### Which of the single layers has the wanted ionisation energy

We search 10 single layers for one with an ionisation energy of 6.6 eV, within 0.1 eV. Each candidate is calculated separately with HSEsol in VASP. The relaxed structures come from PBEsol.

For each candidate, the band gap is known from earlier calculations:

| candidate | band gap (eV) |
|---|---|
| TaRhS4 | 1.0 |
| NiCl2O8 | 5.3 |
| AlClO | 7.4 |
| W3MoS8 | 2.4 |
| ZrS2 | 1.8 |
| CrBr3 | 3.2 |
| Ge4Se3S | 1.4 |
| BN | 5.8 |
| ZrS3 | 1.9 |
| NiI2O8 | 2.9 |

Among single layers, band gap and ionisation energy mostly rise together: a larger band gap tends to mean a higher ionisation energy. This guides our choice.

The search begins with Ge4Se3S. The result is 4.5 eV. Below target. NiI2O8 has a larger band gap, 2.9 eV, and gives 9.7 eV. Fitting a straight line to the last two results points to about 2.0 eV in band gap. Among those left, ZrS3 is nearest with 1.9 eV. Its result is 6.6 eV. That is the crystal we were after. The search ends.